The task is to pick out, from 13 crystals that contain gallium, a crystal whose band gap is 1.657 eV within 0.100 eV. Candidates are run one after another with HSE06@PBE in GPAW 26.7.0. All crystal structures had first been relaxed with PBEsol.

Before starting, the mean atomic mass of each crystal is available, as follows.

| candidate | structure | mean atomic mass (u) |
|---|---|---|
| Al3Ga2As3P2 | Cm | 51 |
| Al3Ga3AsP5 | Cm | 43 |
| Ga5BP6 | Cm | 45 |
| Al3Ga2Sb2As3 | Cm | 69 |
| Ga3SbAsP | Cm | 73 |
| Al2GaAs2P | Imm2 | 51 |
| Zr2GaAuO6 | Pmm2 | 55 |
| Al2GaIn3N6 | P31m | 46 |
| GaInCdTe4 | I-4 | 115 |
| GaPN2O | Cm | 29 |
| YGaN2 | I-42d | 47 |
| Al2GaN3 | I-4m2 | 28 |
| Al2GaP3 | I-4m2 | 36 |

Guide for the search: among crystals that contain gallium, the mean atomic mass and the band gap have mostly moved in opposite directions in earlier results, a higher mean atomic mass going with a smaller band gap.

For Al2GaP3, taken first, the calculated band gap is 2.271 eV. Too high, so next a crystal with a higher mean atomic mass: YGaN2 (mean atomic mass 47 u), which gives 3.702 eV. The result for YGaN2 runs counter to the rule and away from the target, which shows the mean atomic mass is not all that matters. The search goes on. Since the last result is too high, tried Ga3SbAsP (a higher mean atomic mass, 73 u) and got 1.117 eV. From a linear estimate the target should lie at a mean atomic mass of about 68 u. The nearest candidate still untried is Al3Ga2Sb2As3, at 69 u, which gives 1.469 eV. Since the last result is too low, tried Zr2GaAuO6 (a lower mean atomic mass, 55 u) and got 1.705 eV. Match found: this is the crystal that was looked for. Search closed.